Among 11 films with (001) faces, one with an ionisation energy of 5.10 eV within 0.10 eV is sought. PBEsol calculations in VASP, one candidate at a time. Geometries come from a relaxation with PBE.

Each candidate's band gap is already known from earlier calculations:

| candidate | crystal structure | film | band gap (eV) |
|---|---|---|---|
| Ge(001) | P4_32_12 | 5.4 Å, H-capped | 1.74 |
| CeO2(001) | I4_1/amd | 5.9 Å | 1.31 |
| Si(001) | Cmcm | 12.8 Å, H-capped | 0.48 |
| HfO2(001) | P2_1/c | 7.9 Å | 4.22 |
| GeO2(001) | P4_2/mnm | 5.8 Å | 2.16 |
| HfSnO4(001) | P2_1/c | 10.8 Å | 2.18 |
| PtSnSe(001) | P2_13 | 12.7 Å | 0.40 |
| CaMoO4(001) | I4_1/a | 8.7 Å | 3.30 |
| KBr(001) | rock salt | 13.4 Å | 4.06 |
| TiCu4S4(001) | I-42m | 21.4 Å | 0.94 |
| ScAl2InO6(001) | P2_1/c | 10.3 Å | 1.70 |

Among films with (001) faces, those with a larger band gap have mostly had a higher ionisation energy in earlier results, which guides the search.

1. KBr(001) first. Its ionisation energy comes out as 5.67 eV.
2. Above the target, so a smaller band gap is tried next. CaMoO4(001), at 3.30 eV, gives 7.54 eV.
3. Against the rule of thumb, the result for CaMoO4(001) moved away from the target. Band gap alone does not decide it. Search continues. Since the result is too high, the next candidate has a smaller band gap. This is TiCu4S4(001), at 0.94 eV, and it gives 5.60 eV.
4. The result is too high, which points to a smaller band gap. The next candidate is therefore PtSnSe(001), with a band gap of 0.40 eV, and it gives 5.14 eV.

Match found after four runs: this crystal meets 5.10 eV within tolerance.